Strain along [001] under uniaxial stress as a control on the mean nearest-neighbour distance of InTlCu2Se4 (I-4)

The task was to find the strain along [001] under uniaxial stress that brought the mean nearest-neighbour distance of InTlCu2Se4 (I-4) to 2.5076 Å, within 0.0006 Å. Calculations were done with PBE in GPAW. The search was limited to the settings for which runs were possible, namely -2.4, -1.2, 0, +1.2 and +2.4 %.

The search began at +2.4 %, with a result of 2.5145 Å. +1.2 % came next and gave 2.5110 Å. It was chosen because the value had been too high and stretching a crystal usually moves its atoms apart. A straight line through the last two runs reached the target at about 0.0 %. The nearest available setting was 0 %, which gave 2.5079 Å. This was within the tolerance, and the search ended after three runs.